Among 12 crystals that contain tin, we seek a formation energy of -0.72 eV/atom, allowing a deviation of 0.10 eV/atom. Calculations with PBE in Quantum ESPRESSO proceed one candidate at a time.

The starting point is the volume per atom of each candidate, which earlier calculations supply as follows.

```
candidate          volume per atom (Å³)
TiSnPb2O6 (Pm)                    13.77
Hf2SiSnO8 (P2)                    11.19
SnPbTeSe (P4/mmm)                 31.73
BaSrVSnO6 (P3m1)                  15.63
Na2SnPbI6 (P4/m)                  45.87
Ti2NiPtSn2 (R3m)                  18.86
GeSnPb2Cl8 (P2/m)                 27.71
LiTiSnSbO6 (R3)                   12.18
HfSi2SnO8 (P-1)                   10.13
Cu2AgSn (F-43m)                   16.40
ZnSnAsP (R3m)                     24.79
ZnCoNiSn (P4mm)                   13.88
```

Among crystals that contain tin, a larger volume per atom mostly goes with a higher formation energy, as earlier results show. The search uses this relation to choose its candidates.

1. A first calculation, for ZnSnAsP, returns -0.13 eV/atom.
2. Too high a value calls for a smaller volume per atom. With 18.86 Å³, Ti2NiPtSn2 fits, and its calculation yields -0.66 eV/atom.

This is the crystal the search looks for, and the search ends after two runs.